**A search of films with (010) faces for a given electron affinity**

The search covers 12 films with (010) faces for an electron affinity of 1.7 eV ± 0.1 eV. Each candidate is calculated separately with PBEsol in VASP 6.6.1. For each candidate, the band gap is available from earlier calculations. The values are as follows.

| candidate | crystal structure | film | band gap (eV) |
|---|---|---|---|
| CaF2(010) | Pnma | 3.6 Å | 7.65 |
| Mg4CdO5(010) | Immm | 4.4 Å | 2.20 |
| SiGeSn2O8(010) | Cmm2 | 9.6 Å | 0.75 |
| Mg2Be4P3N(010) | Cm | 7.0 Å | 1.39 |
| CaCd2C3N6(010) | C2/m | 5.3 Å | 2.45 |
| CdBiBrO2(010) | P2_1/m | 6.3 Å | 2.89 |
| VTlO3(010) | Pbcm | 11.0 Å | 2.69 |
| Al4GaSb5(010) | Imm2 | 10.9 Å | 0.43 |
| AlInBSb3(010) | Cm | 4.2 Å | 1.10 |
| La2MgTiO6(010) | P2_1/c | 8.4 Å | 3.03 |
| Si5Ge(010) | Imm2 | 17.4 Å, H-capped | 0.71 |
| RbBSe3(010) | P2_1/c | 12.3 Å | 1.67 |

In earlier results for films with (010) faces, the band gap and the electron affinity mostly move in opposite directions. A candidate with a larger band gap is therefore expected to have a smaller electron affinity.

First run: Si5Ge(010), giving 3.8 eV. The value is too high. La2MgTiO6(010), whose band gap is larger at 3.03 eV, gives 2.9 eV. CaF2(010) follows, chosen for its larger band gap of 7.65 eV. Result: 1.6 eV. This is close enough to 1.7 eV. The crystal sought has been found after three runs.